NaSi (C2/c): matching a target mean nearest-neighbour distance by varying the strain along [001] under uniaxial stress

We searched for the strain along [001] under uniaxial stress that gave NaSi (C2/c) a mean nearest-neighbour distance of 2.6640 Å, within 0.0006 Å. The calculations used PBEsol in VASP. We could run the calculations at -2, -1, 0, +1 and +2 % and at no other settings.

At -2 %, the first run gave 2.6515 Å.

Stretching a crystal usually moves its atoms apart. The value so far was too low, so this fixed the side to search. We ran -1 % and obtained 2.6538 Å.

The result improved but did not reach the target. At 0 %, further along, we got 2.6572 Å.

We drew a straight line through the last two results. It hit the target near +2.0 %. We ran the closest setting, +2 %, and got 2.6641 Å.

This was within the tolerance. The search stopped.

The runs were as follows, in order.

| strain (%) | mean nearest-neighbour distance (Å) |
|---|---|
| -2 | 2.6515 |
| -1 | 2.6538 |
| 0 | 2.6572 |
| 2 | 2.6641 |